Calculations with optB88-vdW in CP2K 2026.2 are used to determine the pressure at which the effective hole mass of Na2YAuCl6 (Fm-3m) equals 0.67 mₑ, within 0.01 mₑ. It is assumed that runs are possible at 0, 2, 4 and 6 GPa and at no other settings.

A first run is made at 0 GPa, and a value of 0.79 mₑ is obtained. At the first setting, which lies at one end of those available, the value is too high. It follows that the next candidate is 2 GPa. This run gives 0.72 mₑ. From a linear estimate based on the last two results, the target should be reached near 3.4 GPa. The run is therefore made at 4 GPa, the closest setting available, and 0.67 mₑ is obtained. Since this lies within the tolerance, no further run is needed.

The runs are collected in the following table, in the order in which they were made.

```
pressure (GPa),hole mass (mₑ)
0,0.79
2,0.72
4,0.67
```